Calculations with PBE+rVV10L in VASP 6.6.1 are used to search 10 crystals of the WC type for a Fermi velocity of 6.08 ×10⁵ m/s, within 0.20 ×10⁵ m/s. One candidate is calculated at a time.

For all candidates, the mean atomic mass is available in advance, as given in the following table.

```json
[
  {"candidate": "InAg", "mean atomic mass (u)": 111.3},
  {"candidate": "LiRh", "mean atomic mass (u)": 54.9},
  {"candidate": "MoP", "mean atomic mass (u)": 63.5},
  {"candidate": "AuPt", "mean atomic mass (u)": 196.0},
  {"candidate": "MoN", "mean atomic mass (u)": 55.0},
  {"candidate": "MoC", "mean atomic mass (u)": 54.0},
  {"candidate": "InCu", "mean atomic mass (u)": 89.2},
  {"candidate": "VC", "mean atomic mass (u)": 31.5},
  {"candidate": "InAu", "mean atomic mass (u)": 155.9},
  {"candidate": "WP", "mean atomic mass (u)": 107.4}
]
```

The selection relies on a trend seen in earlier results for crystals of the WC type: those with a higher mean atomic mass mostly have a higher Fermi velocity. A first calculation, for VC, gives 2.78 ×10⁵ m/s. The result lies below the target, so InCu is taken next because of its higher mean atomic mass of 89.2 u. It gives 10.25 ×10⁵ m/s. Using a linear estimate from the last two results, the target corresponds to a mean atomic mass of about 57.0 u. MoN is closest with 55.0 u, and its calculation yields 6.19 ×10⁵ m/s. This is the crystal that was sought, and the search ends.